The question is which of 13 crystals that contain barium reaches an effective electron mass of 0.677 mₑ within 0.030 mₑ. Each candidate gets its own RPBE calculation in SIESTA 5.4.2. The crystal structures were relaxed beforehand with PBEsol, not with the method used here.

Below is the minimum direct gap of each candidate, taken from earlier calculations.

| candidate | structure | minimum direct gap (eV) |
|---|---|---|
| BaCaTi2O6 | Imm2 | 2.328 |
| BaCaSn2O6 | Imm2 | 1.799 |
| Ba2LiScO4 | P4/mmm | 2.136 |
| Ba2WPbO6 | I4/m | 2.065 |
| BaHf2PbO6 | Pmm2 | 3.813 |
| BaCaZr2O6 | Imm2 | 3.779 |
| Ba2TiSnO6 | P4/mmm | 2.126 |
| BaAl2SnO6 | R32 | 0.416 |
| Ba2CaWO6 | I4/m | 3.018 |
| BaCaHf2O6 | Imm2 | 4.212 |
| BaTiAl2O6 | R32 | 1.694 |
| Ba2LaNbO6 | C2/m | 3.274 |
| BaSn2PbO6 | Pmm2 | 1.615 |

The choice is guided by earlier results for crystals that contain barium, where a larger minimum direct gap has mostly come with a larger effective electron mass.

The first candidate is BaCaHf2O6, and its effective electron mass comes out as 0.840 mₑ. That is too high, so I take a crystal with a smaller minimum direct gap: BaCaZr2O6, with 3.779 eV. It gives 1.017 mₑ. The result for BaCaZr2O6 moved away from the target, against the rule of thumb, so the minimum direct gap is not all that counts. I continue the search. To bring the value down I go to a smaller minimum direct gap: BaCaTi2O6 at 2.328 eV gives 0.927 mₑ. The result is too high. Next is BaSn2PbO6, whose minimum direct gap is smaller at 1.615 eV, and it gives 0.231 mₑ. Going by a straight line through the last two results, the target lies near a minimum direct gap of 2.072 eV. The closest remaining candidate is Ba2WPbO6, at 2.065 eV, which gives 0.674 mₑ. That matches the target of 0.677 mₑ, so the search ends here after five runs.